Target for this search: a minimum direct gap of 3.9 eV, within 0.2 eV, among 8 crystals that contain barium. The candidates are calculated one by one with r2SCAN in VASP.

From previous calculations, the following values of the mean nearest-neighbour distance are known for the candidates.

```
candidate              mean nearest-neighbour distance (Å)
Ba2SnO4 (I4/mmm)                                      2.24
Ba2AgSb (Heusler)                                     3.60
BaSrSi (half-Heusler)                                 3.39
BaBiO3 (R-3)                                          2.27
BaTiF6 (R-3m)                                         1.99
BaIBr (half-Heusler)                                  3.50
Ba3WS6 (Fm-3m)                                        2.69
BaZrHfPbO6 (I-4)                                      2.21
```

Earlier results for crystals that contain barium show that those with a larger mean nearest-neighbour distance mostly have a smaller minimum direct gap. This trend guides the choice of candidates here. The first calculation, for Ba3WS6, yielded 0.4 eV. The result falls short of the target. The next candidate is therefore BaTiF6, whose mean nearest-neighbour distance is smaller at 1.99 Å. Its result was 5.1 eV. Drawing a straight line through the previous two results pointed to a mean nearest-neighbour distance of about 2.17 Å. Among those left, BaZrHfPbO6 (2.21 Å) was closest. Its result was 3.9 eV. This identifies the crystal in question, and no further candidates were examined.